ZnCdTe2 (P3m1): the pressure that gives a volume per atom of 30.119 Å³ within 0.200 Å³ is sought. Each run uses PBEsol in VASP. The available settings are 0, 1.5, 3 and 6 GPa, and no others can be run.

At 0 GPa the result is 31.005 Å³.

As pressure lowers the volume per atom, a value that is too high calls for a step toward 3 GPa. That run gives 29.238 Å³.

Straight-line estimate: 1.5 GPa. Next run at 1.5 GPa, the nearest available, returns 30.055 Å³.

This result is close enough to 30.119 Å³, and the search ends.